Search over thickness of a film with (001) faces for a target mean nearest-neighbour distance in InN (rock salt)

Calculations with PBEsol in VASP 6.6.1 were used to determine at which thickness of a film with (001) faces the mean nearest-neighbour distance of InN (rock salt) comes to 2.295 Å, within 0.001 Å. Runs are available at 4.7, 9.3, 14 and 18.6 Å and at no other settings, which means the setting in question can only be one of these.

The search begins at 18.6 Å, where the result is 2.315 Å. With the first run placed at an extreme setting and its result too high, the remaining choices all lay on one side of it. The search therefore continued with 9.3 Å, and the result there was 2.305 Å.

Continuing in the same direction, the next run at 4.7 Å gives 2.295 Å. Since the value is within the tolerance, the search ends at this run, having used three runs in total.